**Finding the pressure that gives ScAlMgO4 (R3m) a wanted mean nearest-neighbour distance**

Calculations with PET-OMAD-S in UPET 0.3.1 are used to determine the pressure at which the mean nearest-neighbour distance of ScAlMgO4 (R3m) comes to 1.903 Å, within a tolerance of 0.001 Å. Runs can be made at 0, 2, 4 and 8 GPa, but not at values in between or beyond these.

The search opens with a run at 0 GPa, and the result is 1.931 Å. The result up to this point is too high. It is known that pressure usually brings the atoms closer together, so the setting has to be shifted accordingly, and with 4 GPa the calculation gives 1.916 Å.

The linear estimate based on the two most recent runs is about 7.5 GPa. Since 8 GPa is the nearest setting available, we calculate there and find 1.903 Å. The result is close enough to the target value of 1.903 Å to fall within the tolerance, and the search is complete after three runs.

The runs described above are gathered in the table that follows, arranged in the order in which they were performed.

```
pressure (GPa)  mean nearest-neighbour distance (Å)
0                                             1.931
4                                             1.916
8                                             1.903
```